For TlPbBrCl2 (Pmma), the density should come to 5.85 g/cm³, within 0.07 g/cm³, and the task is to find the pressure that does this. Calculations are made with PBEsol in VASP. The calculations can be set up at 0, 1.5, 3 and 6 GPa, and at no other settings.

Starting at 6 GPa, the calculation gives 7.40 g/cm³. The value so far is too high. Since pressure raises the density, the next run moves to 1.5 GPa, which gives 5.70 g/cm³. Between 1.5 GPa and 6 GPa the value passes the target, so 3 GPa is next. It gives 6.05 g/cm³. The search ends without a match. The target of 5.85 g/cm³ lies between the results of 1.5 GPa and 3 GPa, which are neighbours among the available settings, yet both fall outside the tolerance. 1.5 GPa comes closest, at 5.70 g/cm³. Interpolating linearly between the two gives about 2.1 GPa for the target.